Which of 11 crystals that contain germanium has a band gap of 3.2 eV, within 0.1 eV? I calculated the band gap with revPBE in SIESTA 5.4.2, one candidate at a time. All calculations start from structures that I relaxed earlier with PBE. For all candidates, the mean atomic mass was known beforehand. It is listed here.

| candidate | structure | mean atomic mass (u) |
|---|---|---|
| Na2Al2SiGe | P4mm | 33.44 |
| SiGeO4 | I-4 | 27.45 |
| Si5Ge | P3m1 | 35.51 |
| Si4Ge5Sn | Imm2 | 59.42 |
| PdPt3Si2Ge2 | Pm | 111.64 |
| Si3Ge3N8 | Pm | 29.59 |
| MoSiGe | Cmmm | 65.55 |
| Zr2HfGeS8 | P-42m | 57.50 |
| CdGeAs2 | Aem2 | 83.72 |
| Zr2HfGeSe8 | P-42m | 88.78 |
| Si4Ge2SnC3 | Imm2 | 41.23 |

I relied on a trend seen in earlier results for crystals that contain germanium: where the mean atomic mass is higher, the band gap mostly falls.

1. For the first candidate, Si4Ge2SnC3, the band gap is 0.0 eV.
2. Since the result is too low, the next candidate has a lower mean atomic mass. I chose SiGeO4 (27.45 u), which gives 4.6 eV.
3. A straight line through the last two results puts the target at a mean atomic mass of about 31.64 u. Of the remaining candidates, Na2Al2SiGe comes nearest, at 33.44 u. It gives 0.0 eV.
4. A straight line through the last two results puts the target at a mean atomic mass of about 29.27 u. Of the remaining candidates, Si3Ge3N8 comes closest (29.59 u), and it gives 3.2 eV.

I therefore take this crystal as the answer to the search, after four runs in total.